**Looking for the biaxial strain in the (0001) plane that gives LiGaGe (P6_3mc) the wanted mean nearest-neighbour distance**

Task: tune the biaxial strain in the (0001) plane until LiGaGe (P6_3mc) has a mean nearest-neighbour distance of 2.61 Å, within 0.01 Å. All runs are PBEsol in GPAW. The available settings are limited to -2, -1, 0, +1 and +2 %, and the answer must be sought among these.

First run at -2 %: 2.57 Å. 0 % is the next setting to try, since the current value is too low and stretching a crystal usually moves its atoms apart. It comes out at 2.61 Å. That matches 2.61 Å within the tolerance. Search finished.